# Target maximum zone-centre phonon frequency without LO shift among crystals that contain germanium

Among 11 crystals that contain germanium, one with a maximum zone-centre phonon frequency without LO shift of 617.60 cm⁻¹ ± 30.00 cm⁻¹ is to be found. PET-MAD-S 1.6 calculations in UPET 0.3.1 are made for one candidate at a time.

For reference, mean nearest-neighbour distance is listed below for all candidates, taken from calculations made earlier.

| candidate | structure | mean nearest-neighbour distance (Å) |
|---|---|---|
| BaGaGeF | P4/nmm | 2.6352 |
| Sr4CdHgGe2 | R-3m | 3.3763 |
| CaGeCS | Pmm2 | 2.1896 |
| Hf4PdPt3Ge4 | P-43m | 2.6420 |
| Si5Ge4PbC2 | Pm | 2.1697 |
| ZrSi5Ge4C2 | Pm | 2.1358 |
| GePb3C4 | R3m | 2.1087 |
| W5Si2Ge | Ima2 | 2.5189 |
| MgGa2GeN4 | I-4 | 1.9166 |
| Ti4ZnGeC2 | P-6m2 | 2.2749 |
| Ca2Ge3Pb3 | P-4m2 | 3.2305 |

Earlier results for crystals that contain germanium show that those with a larger mean nearest-neighbour distance mostly have a lower maximum zone-centre phonon frequency without LO shift. This was used to guide the choice of candidates.

1. The first candidate is GePb3C4, for which 835.00 cm⁻¹ is obtained.
2. The value lies above the target, and a candidate with a larger mean nearest-neighbour distance is taken: BaGaGeF (2.6352 Å), which gives 262.87 cm⁻¹.
3. Fitting a straight line to the last two results gives a mean nearest-neighbour distance of about 2.3088 Å. So Ti4ZnGeC2 is next, at 2.2749 Å. Its result is 637.95 cm⁻¹.

This crystal matches the target of 617.60 cm⁻¹ within the tolerance and is taken as the result of the search.